The aim is to find which of 13 crystals of space group P-4m2 has a density of 2.396 g/cm³, within 0.200 g/cm³. The density is calculated for one candidate at a time with LDA in SIESTA 5.4.2. For every candidate, the mean atomic mass is known beforehand, as shown below.

```
candidate   mean atomic mass (u)
Ga4Sb3N                       82
Ga2SbAs                       84
Zr2SiGeO8                     34
GeSnPb2                      151
AlTlSb2                      119
Pb2NCl                       116
Ga2BiSb                      118
KBaInP2                       71
GeSn2C                        81
B2SbAs                        55
ZnCdO2                        52
Na2MgZnAs2                    48
Cu2BrCl                       61
```

Earlier results for crystals of space group P-4m2 show that those with a higher mean atomic mass mostly have a higher density. This was used to guide the choice of the next candidate. For the first candidate, B2SbAs, the result is 5.792 g/cm³. This is too high, so a crystal with a lower mean atomic mass is next: Zr2SiGeO8, whose mean atomic mass is 34 u. It gives 2.357 g/cm³. The search stopped here, since this crystal gives the required value within the tolerance.